At which pressure does the lattice parameter c of KNb2BiO6 (P4/mmm) come to 8.136 Å, within 0.007 Å? Calculations with PBE, run in VASP 6.6.1, are used to find out. Runs can be carried out at 0, 2.5, 5 and 10 GPa, and nowhere in between.

At 0 GPa, the first calculation gives 8.172 Å. At this stage the result is too high. It is known that pressure usually shortens the lattice parameters, so the search moved to 5 GPa, which gave 8.095 Å.

A linear estimate from the last two runs puts the target at roughly 2.3 GPa. The closest setting available is 2.5 GPa, and it gives 8.132 Å. This meets the target within the tolerance, so the search is complete after three runs.